# Pressure as a control on the maximum zone-centre phonon frequency without LO shift of CdS (zinc blende)

Using PBE in VASP, we look for the pressure that brings the maximum zone-centre phonon frequency without LO shift of CdS (zinc blende) to 225 cm⁻¹, within 1 cm⁻¹. We restrict the search to 0, 1, 2 and 4 GPa, since these are the only settings at which a run is possible.

At 0 GPa, our first run yields 218 cm⁻¹. Our first choice is the setting at one end of the range, and the result is too low. Only one side is left to search. We continue with 1 GPa, which gives 225 cm⁻¹. That value lies close enough to the target, 225 cm⁻¹, and we stop after two runs.